Finding the pressure that gives LiAlSi (half-Heusler) a set change in volume per atom

r2SCAN calculations in GPAW are used to find the pressure at which LiAlSi (half-Heusler) has a change in volume per atom of -8.87 %, to within 0.40 %. Only the settings 2.5, 5, 7.5 and 10 GPa are open for runs.

Run 1 at 2.5 GPa yields -3.45 %.

The first run used a setting at one end of the available range, and its value came out too high. Only settings on one side remain, so the next run uses 7.5 GPa. It gives -8.91 %.

This is within the tolerance, so the search ends.